The question addressed here is which strain along [0001] under uniaxial stress gives InAlN2 (P3m1) a minimum direct gap of 0.92 eV, to within 0.01 eV. Runs are carried out with PBEsol in FLEUR MaX-R8.1. The geometries used here are not relaxed with the same method as the properties. They come from an earlier relaxation with PBE. It should be borne in mind that the workflow permits runs at -1, 0, +1 and +2 % alone.

Starting at 0 % yields 0.85 eV. Since the result falls short of the target and one run alone cannot indicate the direction, a second run at +1 % is made. This gives 0.76 eV. Fitting a straight line to the last two results puts the target at roughly −0.8 %. The closest setting that can be used is −1 %, and it gives 0.92 eV. The result is within tolerance, which concludes the search.